# A target density among crystals of space group P4/mmm

Which of 12 crystals of space group P4/mmm has a density of 10.613 g/cm³, within 0.300 g/cm³? The density is calculated for one candidate at a time with rSCAN in VASP. The mean atomic mass of every candidate is already known. The table lists it.

```
candidate  mean atomic mass (u)
Ca2ScNbO6                 31.40
Ba2ScNbO6                 50.85
LiCoO2                    24.47
TiTaMo6                  100.56
InAu                     155.89
NiIr                     125.46
TiGaN2                    36.40
Sr2ScNbO6                 40.91
ScNbPb2O6                 64.83
CoNiRu2                   79.94
TaO2F                     57.99
La2TeS                   109.37
```

Earlier results for crystals of space group P4/mmm show that those with a higher mean atomic mass mostly have a higher density. This trend guides the choice of the next candidate.

A first calculation for Ca2ScNbO6 gives a density of 4.002 g/cm³.

Too low a result points to a crystal with a higher mean atomic mass. The choice is TiTaMo6, with 100.56 u. It yields 10.533 g/cm³.

This meets the target of 10.613 g/cm³ within the tolerance. The crystal sought has been found after two runs.